One at a time, 10 crystals that contain gallium are calculated with PET-OMat-S in UPET 0.3.1 until one has an elastic constant C44 of 19.0 GPa, within 3.0 GPa. Earlier calculations give the mean nearest-neighbour distance of each candidate:

| candidate | structure | mean nearest-neighbour distance (Å) |
|---|---|---|
| Ga2Pb | cubic Laves | 3.1076 |
| Al2GaB2N5 | R3m | 1.7056 |
| Ga2Ni6P | P-62m | 2.3066 |
| AlGa3InP5 | R3m | 2.3955 |
| Sc3Ga5N8 | P3m1 | 1.9955 |
| Ga2AsP | P3m1 | 2.4165 |
| GaInBiP | R3m | 2.5342 |
| Cs2RbGa9 | I-4m2 | 2.8716 |
| Ga2FeS4 | P-42m | 2.3158 |
| AlGa4Sb5 | I-4 | 2.6918 |

In earlier results for crystals that contain gallium, mean nearest-neighbour distance and elastic constant C44 mostly move in opposite directions, a larger mean nearest-neighbour distance coming with lower values of elastic constant C44. The next candidate is chosen accordingly. For Sc3Ga5N8, the first candidate, the elastic constant C44 is 52.4 GPa. This is above the target. A candidate with a larger mean nearest-neighbour distance should help, and AlGa3InP5 has one, at 2.3955 Å. Its result is 38.8 GPa. By a straight line through the last two points, the target lies at a mean nearest-neighbour distance near 2.9779 Å. The closest candidate left, Cs2RbGa9 at 2.8716 Å, yields 21.5 GPa. That meets the target of 19.0 GPa, and the search stops after three runs.